The aim is to find the biaxial strain in the (100) plane at which VW4Si10 (I4/mmm) has a density of 8.68 g/cm³ to within 0.02 g/cm³, using PET-OMAD-S in UPET. The settings open to us are limited to -1, 0, +1 and +2 %.

The run at 0 % comes out at 8.94 g/cm³. The current value is too high. As stretching a crystal usually lowers its density, +1 % is the sensible next step, and it gives 8.81 g/cm³. Linearly, the target should lie near +2.0 %. The closest setting available is +2 %, and it gives 8.69 g/cm³. Close enough to 8.68 g/cm³, so the search is complete.